Calculations with PBE in the unnamed code were used to locate the pressure at which the density of Li2NbBiO6 (R-3) came to 6.017 g/cm³, within 0.020 g/cm³. Only the settings 0, 2, 4, 6 and 8 GPa were available for the calculations.

We started at 0 GPa and obtained 5.909 g/cm³. Because pressure raises the density and the last result was too low, the search proceeded to 2 GPa. This run gave 6.006 g/cm³. The target of 6.017 g/cm³ was thus met within the tolerance, and no further runs were made.